This part of the data set asks which of 10 crystals that contain tungsten has a minimum direct gap of 1.744 eV, within 0.040 eV. The minimum direct gap is calculated for one candidate at a time with rVV10 in Quantum ESPRESSO 7.5.

Earlier calculations give the volume per atom for every candidate, as shown in the following table.

```
candidate        volume per atom (Å³)
WMo3Te8 (Pmm2)                  26.82
WS2 (P6_3/mmc)                  18.49
WMoS4 (P-6m2)                   18.48
WO3 (ReO3 type)                 14.24
ZnWO4 (P2/c)                    11.41
WSe2 (P6_3/mmc)                 21.25
WTe2 (R3m)                      26.57
W2Te3Se (P3m1)                  25.25
WTe2 (P6_3/mmc)                 26.72
WS2 (R3m)                       18.53
```

Within crystals that contain tungsten, previous results show an opposite trend between the two properties: as the volume per atom increases, the minimum direct gap mostly decreases. The next candidate is chosen with this in mind.

1. For the first candidate, ZnWO4, the calculation gives 2.789 eV.
2. Too high, so the next choice is WSe2, whose volume per atom is larger (21.25 Å³). The result is 1.410 eV.
3. A linear estimate from the last two results places the target near a volume per atom of 18.87 Å³. The closest remaining candidate is WS2 (R3m), at 18.53 Å³. It gives 1.769 eV.

The search stops here, since this crystal is the one that was looked for.